The task is to find out at which biaxial strain in the (110) plane the mean nearest-neighbour distance of AlGaNi2 (P4/mmm) equals 2.512 Å, within 0.001 Å, using calculations with PBE in Quantum ESPRESSO. We can only run the calculations at the following settings: -2, -1, 0, +1 and +2 %. Values in between are not available.

At 0 %, the first calculation gives 2.516 Å.

The current result is too high. We can use what we know, namely that stretching a crystal usually moves its atoms apart, to pick −1 % as the next setting. It gives 2.512 Å. Good, that lies within the tolerance of the target value. The search ends here.